The aim of this search is to find the biaxial strain in the (001) plane at which the band gap of SrTiO3 (I4/mcm) reaches 4.321 eV, within 0.010 eV. Each setting is checked by a calculation with PBE0 in VASP 6.6.1. The structures used here were relaxed beforehand with PBE, a separate method from the one used for the properties. Runs are possible only at the following settings: -3, -2, -1 and 0 %.

A first calculation at 0 % yields 4.064 eV. With the starting setting at the edge of what is available and its result below the target, the search can only proceed in one direction. It moves to -2 %, where the calculation returns 4.228 eV. Following a straight line through the previous two runs, the target should lie near -3.1 %. The nearest setting that can be used is -3 %, and it yields 4.320 eV. Since the result falls inside the tolerance, the search is complete after three runs.

The table below lists every run described above, in the order in which it was made.

```
strain (%)  band gap (eV)
0                   4.064
-2                  4.228
-3                  4.320
```